This section looks for the biaxial strain in the (0001) plane at which the strain normal to the plane of WMoSeS3 (P3m1) comes to -0.643 % (to within 0.070 %). The calculations use LDA in GPAW. Calculations can be run only at the following settings: -1.6, -0.8, +0.8 and +1.6 %.

The first run, at -1.6 %, gives 0.702 %. The current value is too high. It is known that a crystal that is stretched in a plane usually gets thinner across it, so the appropriate next step is -0.8 %, for which the value is 0.348 %. A linear estimate from the last two runs puts the target at roughly +1.44 %. We therefore run at +1.6 %, the closest available setting, and obtain -0.678 %. That is close enough to the target to count, and the search ends here.